### Screening crystals of three elements for a specified minimum direct gap

Aim: to find which of 12 crystals of three elements has a minimum direct gap of 3.0 eV, within 0.2 eV. The minimum direct gap is calculated with BLYP in VASP 6.6.1, one candidate at a time. Geometries were taken from a prior relaxation with r2SCAN.

For each candidate the mean atomic mass is known in advance. The table gives these values.

| candidate | structure | mean atomic mass (u) |
|---|---|---|
| YNbO4 | P2/c | 40.97 |
| Mg6Se5S | R3 | 47.73 |
| NaSbO3 | Cmcm | 38.55 |
| Ge3Te2Se | C2/m | 92.01 |
| Zn2SnO4 | Imma | 44.78 |
| Sc3In2N5 | Immm | 43.45 |
| NaSbO3 | P4/mbm | 38.55 |
| KClO3 | P2_1/m | 24.51 |
| LiNbO3 | R3c | 29.57 |
| SiGeO4 | P2 | 27.45 |
| Cd4Te3Se | P-43m | 113.93 |
| Mg2SnO4 | Imma | 33.05 |

For crystals of three elements, previous results show that the minimum direct gap is mostly smaller where the mean atomic mass is higher. The next candidate is chosen with this in mind. The calculation of SiGeO4, as first candidate, yields 4.5 eV. Too high. Moving to a higher mean atomic mass, the search takes Mg6Se5S, whose mean atomic mass is 47.73 u, and obtains 2.9 eV. This crystal is therefore the one sought, and no further candidates are examined.